The target was a bulk modulus of 76.33 GPa, within 2.00 GPa, among 8 crystals of three elements. Each candidate was calculated separately with MACE-MPA-0+D3(BJ) in MACE. Values of the mean nearest-neighbour distance, taken from earlier calculations, were available for all candidates and are listed below.

| candidate | mean nearest-neighbour distance (Å) |
|---|---|
| AlInS3 (R32) | 2.4409 |
| Al4Sb3As (P-43m) | 2.5469 |
| Sb4Te3Se3 (P-1) | 2.8831 |
| RbK5I6 (C2/m) | 3.4900 |
| Zn2PI (P3m1) | 2.4094 |
| ZnHgS2 (P6_3mc) | 2.3879 |
| LiGaS2 (Pmn2_1) | 2.2477 |
| Al3GaO6 (R-3) | 1.8698 |

The choice of candidates followed earlier results for crystals of three elements, in which a larger mean nearest-neighbour distance mostly came with a lower bulk modulus.

Calculation began with Sb4Te3Se3, whose bulk modulus came out at 31.59 GPa. A result that low called for a smaller mean nearest-neighbour distance. The next candidate, AlInS3, with a mean nearest-neighbour distance of 2.4409 Å, gave 92.75 GPa. A straight line through the last two results put the target at a mean nearest-neighbour distance of about 2.5596 Å. Of the remaining candidates, Al4Sb3As (2.5469 Å) came nearest and gave 64.03 GPa. The search was stopped at this point. Judged by the results and by the rule behind the search, the crystal sought should have had a mean nearest-neighbour distance from 2.4409 Å to 2.5469 Å. None of the untried candidates lay within these bounds. The closest value recorded, 64.03 GPa, belonged to Al4Sb3As.